Using PBEsol in VASP, we looked for the strain along [010] under uniaxial stress at which the transverse strain of Co2NiPtSi4 (Pm) comes to 0.5 %, allowing a deviation of 0.1 %. Calculations are available only at -2.4, -1.2, +1.2 and +2.4 %, so the answer is limited to these settings.

We started at +1.2 %, which gives -0.4 %.

It is known that a crystal that is stretched in one direction usually shrinks across it. As the value so far is too low, the search turned to -1.2 %, where the result was 0.5 %. This lies within the tolerance around the target of 0.5 %, so the search ends after two runs.